Which of 11 crystals of space group Cmmm has a net spin moment per atom of 2.118 μB, within 0.050 μB? We calculate the net spin moment per atom for one candidate at a time, using PBEsol in GPAW 26.7.0. The relaxation of the structures was done beforehand, with PBE. Below is the density of states near the Fermi level of each candidate. These numbers are from earlier calculations.

| candidate | DOS within 0.2 eV of the Fermi level (states/eV per atom) |
|---|---|
| Mn2Ni2N | 0.8 |
| Fe5Pt2Os | 1.2 |
| MnCrS4 | 0.7 |
| Mn2Co2N | 0.7 |
| HfVCo4Si4 | 0.6 |
| Fe4Co3Ni | 1.0 |
| Mn2AlB2 | 0.6 |
| TiVO4 | 0.5 |
| CrSnS4 | 0.5 |
| VWO4 | 0.5 |
| Ga3Ru5 | 0.7 |

I used a trend from earlier results for crystals of space group Cmmm. In these, a higher density of states near the Fermi level mostly comes with a larger net spin moment per atom.

The first candidate is Mn2Ni2N. Its net spin moment per atom comes out as 1.215 μB. Since the result is too low, we look for a higher density of states near the Fermi level. Fe4Co3Ni has 1.0 states/eV per atom. Its result is 2.127 μB. It meets the target within the tolerance. The search needed two runs to find this crystal.